The question here is at which pressure the lattice parameter b of TaSiSnC (Pmm2) reaches 2.985 Å, within 0.006 Å. We answer it with r2SCAN calculations in VASP. Keep in mind that runs are possible only at 0, 2.5, 5, 7.5 and 10 GPa, and at no other setting.

At 0 GPa, our first calculation comes out at 3.108 Å. The value so far is too high. We know that pressure usually shortens the lattice parameters, so the next setting should be on the side this points to. That is 2.5 GPa, and it gives 3.076 Å. The linear estimate from the last two runs is about 9.6 GPa. We take 10 GPa, the nearest setting we have, which gives 2.988 Å. That falls within the tolerance, so we are done.